**Finding a target minimum direct gap among crystals of three elements**

Question: which of 16 crystals of three elements has a minimum direct gap of 2.277 eV, within 0.100 eV? Method: r2SCAN in VASP 6.6.1, one candidate per run.

Below is the volume per atom for every candidate. These values were calculated earlier.

| candidate | structure | volume per atom (Å³) |
|---|---|---|
| ScInN2 | Pmc2_1 | 15.0 |
| Al2B3Sb5 | C2 | 22.3 |
| VInO4 | Cmcm | 13.6 |
| Zr2Al2O7 | C2/m | 12.5 |
| Si5Ge7P16 | P1 | 21.2 |
| Sc5InN6 | P4/mmm | 11.7 |
| Lu2Si2O7 | C2/m | 12.6 |
| AlCuSe2 | R-3m | 21.9 |
| ZrHf3O8 | Pm-3m | 10.7 |
| CaLiP | P-62m | 19.4 |
| CrW3O12 | Cm | 13.7 |
| Ta8Ag2O21 | C2/m | 11.3 |
| Sc5Al3N8 | P3m1 | 12.2 |
| Ta2Nb4O15 | Cm | 12.9 |
| ZnGeP2 | P-4m2 | 19.8 |
| MgCd4Se5 | I-4m2 | 28.3 |

Earlier results for crystals of three elements show that a larger volume per atom mostly goes with a smaller minimum direct gap. This guides the choice of candidates.

1. The first run is for CrW3O12. Its minimum direct gap is 1.434 eV.
2. This is too low. A crystal with a smaller volume per atom is next: Ta8Ag2O21, with 11.3 Å³. It gives 2.636 eV.
3. By a straight line through the last two results, the target lies at a volume per atom of about 12.0 Å³. Among those not yet calculated, Sc5Al3N8 is closest, with 12.2 Å³. Its result is 2.318 eV.

The crystal meets the target. No further candidates are needed.